This protocol describes a search for the biaxial strain in its plane at which the mean nearest-neighbour distance of NbMoSe4 (single layer) equals 2.5638 Å within 0.0010 Å. All runs use PET-MAD-S 1.6 in UPET 0.3.1. Each run must use one of the settings -1.6, -0.8, 0, +0.8 and +1.6 %. Other settings are not available.

At 0 %, the first calculation gives 2.5582 Å.

Known from physics: stretching a crystal usually moves its atoms apart. With the current value too low, the search moves to +0.8 % and obtains 2.5637 Å.

This lies within the tolerance around the target of 2.5638 Å, so the search ends after two runs.